An in-plane stress of 7.3 GPa, within 0.7 GPa, was sought for HfO2 (P4_2/nmc) by varying the biaxial strain in the (110) plane. All runs were performed with CHGNet 0.3.0+D3(BJ) in the chgnet package. Runs are restricted to the settings -2, -1, +1 and +2 %.

The calculation at −1 %, the first of the series, gave −2.9 GPa. Because more stretching needs more tensile stress, a value that is too low indicates on which side the next setting should lie. Accordingly, +2 % was tried, with a result of 7.6 GPa. This result is within the tolerance, so the search was concluded.